# Strain along [010] under uniaxial stress needed for a given effective hole mass in HfSnS3O (Cm)

Goal: find the strain along [010] under uniaxial stress at which the effective hole mass of HfSnS3O (Cm) reaches 1.160 mₑ, within 0.010 mₑ. Calculations with r2SCAN in VASP 6.6.1. Only 0, +1.2, +2.4 and +3.6 % are open for calculation.

Run 1: +1.2 %, result 1.084 mₑ. Below target. One run does not show which way to go, so 0 % is tried next: 1.013 mₑ.

The last two runs put the target at about +2.5 % on a straight line. The closest setting, +2.4 %, gives 1.159 mₑ. This is within tolerance of the target, so the search ends.